## Crystals that contain zirconium: selection by density of states near the Fermi level

The question addressed was which of 12 crystals that contain zirconium would have a density of states near the Fermi level of 0.144 states/eV per atom with a tolerance of 0.030 states/eV per atom. Calculations with r2SCAN in GPAW were performed on one candidate at a time. The atomic positions and cell shapes were taken from an earlier relaxation with PBE.

The candidates are listed below together with their mean atomic mass, which was known in advance.

```
candidate            mean atomic mass (u)
Zr4AlGaC2 (P-6m2)                    60.7
Zr2GeSn (P3m1)                       93.4
ZrFe2 (cubic Laves)                  67.6
ZrTiC2 (Pmmn)                        40.8
ZrTiGe2 (Amm2)                       71.1
MgZr3 (Cu3Au type)                   74.5
ZrRu3C (Pm-3m)                       81.3
ZrN (rock salt)                      52.6
ZrTi2N3 (P-3m1)                      38.2
CaLa2Zr (P-3m1)                     102.3
ZrNbZn2 (Amm2)                       78.7
ZrTiGe2 (Pmn2_1)                     71.1
```

Earlier work on crystals that contain zirconium had shown a general tendency for a higher mean atomic mass to accompany a higher density of states near the Fermi level, and the search followed this tendency.

CaLa2Zr was calculated first, and its density of states near the Fermi level was found to be 1.173 states/eV per atom. As the value exceeded the target, the next candidate was ZrTiC2, whose mean atomic mass was lower at 40.8 u. The result was 0.130 states/eV per atom. With this result the search was complete, as the crystal met the target.